Which of 10 crystals that contain manganese has a shear modulus of 51.0 GPa, within 2.0 GPa? You calculate the shear modulus for one candidate at a time with SevenNet-0 in SevenNet.

Earlier calculations give the volume per atom for every candidate. We collect these values in the following table.

```
candidate           volume per atom (Å³)
Mn2HgTe2Se (P3m1)                  31.11
MnFe2Co2Ni7 (Amm2)                 11.05
TaNbMn4 (F-43m)                    13.29
Mn2Al2SiGe (P4mm)                  14.42
Ca2TiMnO6 (Fm-3m)                  11.30
Mn2Co3Ni3 (P4mm)                   11.18
MnCo9PdPt (P3m1)                   11.68
MgMnO2 (P3m1)                      13.21
Mn2Ni9Pt (Cmmm)                    11.50
Ca2VMnO6 (P4/mmm)                  11.35
```

We pick candidates with a simple rule that holds for crystals that contain manganese: a larger volume per atom usually comes with a lower shear modulus.

First you compute TaNbMn4 and get 24.8 GPa.

The value is too low. Next is MnFe2Co2Ni7, whose volume per atom of 11.05 Å³ is smaller, and the result is 57.5 GPa.

A straight line through the last two results puts the target at a volume per atom of about 11.50 Å³. Of the candidates left, Mn2Ni9Pt comes nearest with 11.50 Å³, and it gives 60.0 GPa.

The rule of thumb fails for Mn2Ni9Pt, whose result lies further from the target. Other factors besides the volume per atom matter, and the search continues. Since the value exceeds the target, MgMnO2 comes next, with a larger volume per atom of 13.21 Å³. It gives 33.3 GPa.

A straight line through the two latest results reaches the target at a volume per atom of about 12.08 Å³. The best match left is MnCo9PdPt (11.68 Å³), and it yields 50.1 GPa.

That matches the target of 51.0 GPa, and the search ends after five runs.